For LaCo2B2 (I4/mmm), the aim was to find the strain along [001] under uniaxial stress at which the density came to 7.09 g/cm³, to within 0.01 g/cm³. This was done by calculations with PBEsol, using the unnamed code. Only the settings 0, +1, +2 and +3 % were open to calculation.

The search began at +1 %, where the value came out at 7.17 g/cm³. So far the result had been too high. It is known that stretching a crystal usually lowers its density. The search therefore moved to +3 %, and this gave 7.09 g/cm³. Since the value was within the tolerance, the search concluded, having required two runs in all.